Among 12 crystals of three elements, I am looking for one with a Sommerfeld coefficient of 6.27 mJ/(K²·mol of atoms), within 0.20 mJ/(K²·mol of atoms). I calculate the Sommerfeld coefficient one candidate at a time with PBEsol+DMFT in w2dynamics. For the structures I used geometries previously relaxed with r2SCAN. The DMFT results are for the paramagnetic state at 600 K. For each candidate, the quasiparticle mass enhancement from earlier calculations is listed below.

```
candidate  structure  mass enhancement
HfCuN2      I4_1/amd             1.006
Al4Ni3Pt        Cmmm             1.125
NbCrN         P4/nmm             1.219
HfMoSi         P-62m             1.135
GaPd5P        P4/mmm             1.033
PdRhO2          R-3m             1.268
Ti3AlC         Pm-3m             1.182
Mo2AsC          Pmm2             1.133
Ti3AlN2     P6_3/mmc             1.180
Ti3GaN2     P6_3/mmc             1.196
TiNbCo4       P4_122             1.457
V3GeS8          Immm             2.021
```

Earlier results for crystals of three elements show that those with a larger quasiparticle mass enhancement mostly have a larger Sommerfeld coefficient, and I used this to guide my choice. The first candidate is HfMoSi, with a Sommerfeld coefficient of 3.22 mJ/(K²·mol of atoms). Since the result is too low, I moved to TiNbCo4, whose quasiparticle mass enhancement is larger at 1.457. The result is 6.44 mJ/(K²·mol of atoms). I therefore ended the search here, since this is the crystal I set out to find.